We are looking for a crystal with a band gap of 0.469 eV, give or take 0.100 eV, among 15 sheets that contain bromine. Each candidate is calculated in turn with PBE, using GPAW.

From earlier work, the mean nearest-neighbour distance of each candidate is as follows.

```
candidate	mean nearest-neighbour distance (Å)
WPBr	2.5226
PbBr2	3.0781
GaAuBr4	2.6155
LiGaBr4	2.5786
Ti2BrN2Cl	2.2474
ZrTiBi2Br2	2.7597
BiBr3	2.9056
MoPBr	2.5193
CaCdBr4	2.8452
ZrTiP2Br2	2.5202
LiBiBr4	2.8421
TaNbIn2P4Br4	2.5448
ZrHfP2Br2	2.6194
Mg4I5Br3	2.8099
TiCdBr5Cl	2.5142
```

The choice is steered by earlier results for sheets that contain bromine, in which mean nearest-neighbour distance and band gap mostly rise together, a larger mean nearest-neighbour distance going with a larger band gap.

1. A first run on WPBr returns a band gap of 0.332 eV.
2. Below target, hence a candidate with a larger mean nearest-neighbour distance: TaNbIn2P4Br4, with 2.5448 Å, giving 0.444 eV.

This crystal is the one sought, and the search ends.